### Tuning the in-plane stress of V2MnCrO8 (C2/m) by biaxial strain in the (001) plane

The question for V2MnCrO8 (C2/m) is which biaxial strain in the (001) plane puts its in-plane stress at 2.489 GPa, allowing 0.200 GPa either way. We find out with LDA calculations in VASP 6.6.1. The settings available for the runs were -1, -0.5, +0.5 and +1 %, and no others.

The search begins at −0.5 %, with a result of −1.215 GPa. The value so far is too low. Since more stretching needs more tensile stress, the next setting should lie on the side that corrects this, so we try +1 %, which gives 2.443 GPa. With this result inside the tolerance, we can stop the search.